We have 14 crystals of four elements. We want one with an effective electron mass of 0.54 mₑ, give or take 0.04 mₑ. Each candidate is calculated separately with LDA in VASP. Before these calculations, the structures were relaxed. The method used for that step was r2SCAN.

We already know the band gap for every candidate from earlier calculations. Here they are.

| candidate | band gap (eV) |
|---|---|
| ZrHfPb2O6 (Fm-3m) | 2.3 |
| AlGaCu2O4 (Imm2) | 1.5 |
| BaSrTi2O6 (Pmm2) | 1.9 |
| BaSrZr2O6 (I-42m) | 3.4 |
| Y4Hf3SnO14 (R-3m) | 3.5 |
| NaLiY2Te4 (Cm) | 0.7 |
| CsNaGe2Br6 (Pm) | 2.8 |
| SrSc2TiO6 (R32) | 2.2 |
| Mg2GeSnP4 (I-4) | 1.4 |
| ScInW2O8 (P-3m1) | 3.3 |
| CaMgSn2O6 (R3) | 2.7 |
| Ba2CdSe2F2 (P-4m2) | 1.7 |
| CaGaAsO (P6_3mc) | 1.5 |
| Sr3HfTiO7 (I4mm) | 1.8 |

For crystals of four elements, a larger band gap mostly goes with a larger effective electron mass. Earlier results show this. It helps us pick the next candidate.

1. Our first choice is NaLiY2Te4. For it we obtain 0.41 mₑ.
2. This falls short of the target. Next we look for a larger band gap. We take Mg2GeSnP4, whose band gap is 1.4 eV. It yields 0.15 mₑ.
3. The result for Mg2GeSnP4 is a surprise. It lies further from the target, although the band gap suggested otherwise. The band gap is not the only factor. The search continues. Since the value falls short, a candidate with a larger band gap comes next. That is ZrHfPb2O6 (2.3 eV), which gives 0.27 mₑ.
4. The value lies below the target. The next candidate should have a larger band gap. CsNaGe2Br6 has 2.8 eV, and it gives 0.56 mₑ.

That is a match. The crystal meets the target of 0.54 mₑ, and the search ends after four runs.